For GaInO3 (P6_3/mmc), the aim was to find the biaxial strain in the (0001) plane at which the mean nearest-neighbour distance reaches 1.9878 Å, to within 0.0009 Å. The calculations were made with PET-OMAD-S in UPET. The calculations can only be carried out at -2, -1, 0, +1 and +2 %, so the answer is limited to these settings.

The calculation at 0 %, the first of the series, gave 1.9930 Å. It is known that stretching a crystal usually moves its atoms apart. As the value was too high, the next run used −1 %, and the result was 1.9875 Å. As this is within the tolerance, no further runs were needed. The search took two runs in total. An interpolation between the runs puts the setting for exactly 1.9878 Å at about −0.95 %.